This example shows how to search for the pressure that brings the density of AlIn2Sb2As (Imm2) to 5.403 g/cm³, within 0.020 g/cm³. Each run is a PET-OMAD-S calculation in UPET. Only the following settings are available for the runs: 0, 1.5, 3 and 4.5 GPa.

At 0 GPa, the first run comes out at 5.257 g/cm³. So far the value is too low. Since pressure raises the density, the next setting to try is 3 GPa, which gives 5.554 g/cm³.

The last two runs define a straight line, which crosses the target near 1.5 GPa. The closest setting on offer is 1.5 GPa. It gives 5.411 g/cm³. This lies within the tolerance, so the search is finished after three runs.